**Adjusting the biaxial strain in the (0001) plane to obtain a chosen mean nearest-neighbour distance for GaSe (R3m)**

To find the biaxial strain in the (0001) plane at which GaSe (R3m) has a mean nearest-neighbour distance of 2.472 Å, within 0.001 Å, a series of PBE+D3(BJ) calculations was run in GPAW 26.7.0. Runs can be performed at 0, +1, +2 and +3 %, and at no settings in between.

At 0 %, the first calculation gives a value of 2.467 Å.

At this point the result is too low. It is known that stretching a crystal usually moves its atoms apart. This points the search toward +2 %, where the value is 2.479 Å.

A linear estimate from the last two results places the target near +0.8 %, so the next run is at +1 %, the closest available setting. It yields 2.473 Å.

This meets the target of 2.472 Å within the tolerance, so the search stops after three runs.